At what pressure does the lattice parameter a of GaAl3N4 (Pm-3m) come to 4.0911 Å, to within 0.0030 Å? I looked for it with PET-OMat-S, run in UPET. The settings available to me are 0, 3, 6, 9 and 12 GPa, and nothing in between.

The first run, at 12 GPa, gives 4.0612 Å.

Right now the value is too low. Since pressure usually shortens the lattice parameters, I moved to 6 GPa. The value there is 4.0918 Å.

This one is within the tolerance. The search is finished.